# Finding the strain along [110] under uniaxial stress that gives NbFeCoSi (F-43m) a chosen transverse strain

Which strain along [110] under uniaxial stress gives NbFeCoSi (F-43m) a transverse strain of 1.1 %, within 0.1 %? This is found by calculation, with PBEsol in VASP. Calculations are limited to -3, -1.5, +1.5 and +3 %.

Starting at -1.5 %, the value comes out at 0.5 %. The value so far is too low. Since a crystal that is stretched in one direction usually shrinks across it, the next setting is -3 %, on the side this points to. It gives 1.1 %. That meets the target of 1.1 % within the tolerance, so no further runs are needed.